Target: a band gap of 7.635 eV, within 0.200 eV. Candidates: 8 crystals that contain sodium. Method: DD-r2SCANH in VASP 6.6.1, one calculation at a time. Before these calculations, the structures were relaxed with HSE06. The mean atomic mass of each candidate is already known:

| candidate | structure | mean atomic mass (u) |
|---|---|---|
| NaNbO3 | cubic perovskite | 32.78 |
| NaLi3C2O6 | P-3m1 | 13.65 |
| NaGaO2 | R-3m | 31.18 |
| KNaNb2O6 | P4/mmm | 34.39 |
| NaLiCO3 | P6_3/mmc | 14.99 |
| NaCdF3 | cubic perovskite | 38.48 |
| Na3LiC2O6 | P-6m2 | 16.33 |
| Na2CO3 | P6_3/mmc | 17.66 |

Among crystals that contain sodium, earlier results link the two properties. When the mean atomic mass is higher, the band gap is mostly smaller. The choice follows this.

For KNaNb2O6, the first candidate, the calculation gives 3.232 eV. The value falls short. The choice moves to a lower mean atomic mass: NaLi3C2O6, at 13.65 u. It gives 7.852 eV. The last two results define a straight line. It meets the target near a mean atomic mass of 14.62 u. Closest left: NaLiCO3, at 14.99 u, giving 7.649 eV. This is the crystal that was sought.